The longitudinal speed of sound of 13 crystals of space group R3 that contain oxygen is to be calculated with SevenNet-l3i5 in SevenNet, one candidate at a time, until one meets 6.8 km/s within 0.1 km/s.

The table below gives the mean nearest-neighbour distance of each candidate, taken from earlier calculations.

```
candidate   mean nearest-neighbour distance (Å)
HfTiMn2O6                                2.0021
LaLuAl2O6                                1.9875
MgZnSn2O6                                2.0612
YAlGa2O6                                 1.9686
LaScAlBiO6                               2.0673
Sc2GaInO6                                2.0432
MgZnGe2O6                                1.9236
ScGaIn2O6                                2.0694
MgHgGeSnO6                               2.0058
TiZn2GeO6                                1.9203
MgZnSi2O6                                1.8316
Mg2TiGeO6                                1.9188
ScAlGaInO6                               1.9689
```

Previous results for crystals of space group R3 that contain oxygen suggest that their longitudinal speed of sound mostly falls as the mean nearest-neighbour distance rises, being lower where the mean nearest-neighbour distance is larger. This relation guided which candidates were tried.

For the first candidate, MgHgGeSnO6, the calculation gives 5.2 km/s. Since the result lies below the target, we turn to a crystal with a smaller mean nearest-neighbour distance, namely Mg2TiGeO6 (1.9188 Å), which yields 8.0 km/s. A linear estimate from the last two results places the target near a mean nearest-neighbour distance of 1.9561 Å, so we take YAlGa2O6, the closest remaining candidate at 1.9686 Å, which yields 6.8 km/s. This is the crystal that was sought, and the search ends here.